A search of crystals of four elements for a target formation energy

In this example we ask which of 12 crystals of four elements has a formation energy of -1.333 eV/atom, within 0.100 eV/atom. The formation energy is calculated for one candidate at a time, using PBEsol in GPAW.

Before we begin, we collect the known values of mean atomic mass for all candidates in a table.

\begin{tabular}{lrr}
\hline
candidate & structure & mean atomic mass (u) \\
\hline
MgZn5Cd2O8 & P3m1 & 44.0 \\
ZrTa3WC5 & Cm & 87.8 \\
ZrGePbO6 & P2 & 51.9 \\
TaNb2VN4 & Pmm2 & 59.2 \\
HfSi2GeO8 & Pmmm & 36.3 \\
NaZnCuTe2 & P-4m2 & 81.4 \\
LiGa2CuTe4 & I-4 & 90.0 \\
Na2ZnGeO4 & C222\_1 & 31.0 \\
Au5PS4Cl2 & Cm & 101.2 \\
BaTi2PbO6 & P4mm & 53.6 \\
Co3WSi3Ge & R3 & 64.7 \\
BaSrZr2O6 & R3m & 50.3 \\
\hline
\end{tabular}

Earlier results for crystals of four elements show that those with a higher mean atomic mass mostly have a higher formation energy. We use this trend to guide our choice.

1. The first candidate is ZrGePbO6, with a calculated formation energy of -1.754 eV/atom.
2. The result falls short of the target. Following the rule of thumb, we move to a higher mean atomic mass and calculate TaNb2VN4, whose mean atomic mass is 59.2 u. The result is -1.316 eV/atom.

This crystal meets the target within the tolerance, which concludes the search.